Among 9 films with (100) faces that contain oxygen, we look for one with a band gap of 5.568 eV within 0.090 eV, calculating the band gap with r2SCAN in the unnamed plane-wave code for one candidate at a time. The table below collects the mean nearest-neighbour distance of every candidate from earlier calculations.

| candidate | crystal structure | film | mean nearest-neighbour distance (Å) |
|---|---|---|---|
| HfSnO4(100) | Cmmm | 6.8 Å | 1.996 |
| CO2(100) | P4_12_12 | 8.0 Å | 1.300 |
| ZrTiO4(100) | Pmma | 7.8 Å | 1.924 |
| Sr8Pb4As6O3(100) | – | 7 Å, Pb at the surface | 2.701 |
| SiO2(100) | P4_32_12 | 12.6 Å | 1.581 |
| TiO2(100) | C2/m | 11.5 Å | 1.837 |
| HfO2(100) | P4_2/nmc | 19.5 Å | 2.043 |
| Na3VO4(100) | I-42m | 12.5 Å | 1.906 |
| Ba2Cu2O3(100) | C2/m | 6.5 Å | 1.972 |

For films with (100) faces that contain oxygen, earlier results link a larger mean nearest-neighbour distance to a mostly smaller band gap, and the search relies on this link.

The search starts at HfSnO4(100), whose band gap is 2.375 eV. To bring the result up, we take a crystal with a smaller mean nearest-neighbour distance, namely CO2(100) at 1.300 Å. Its result is 5.564 eV. This crystal meets the target of 5.568 eV, and the search stops.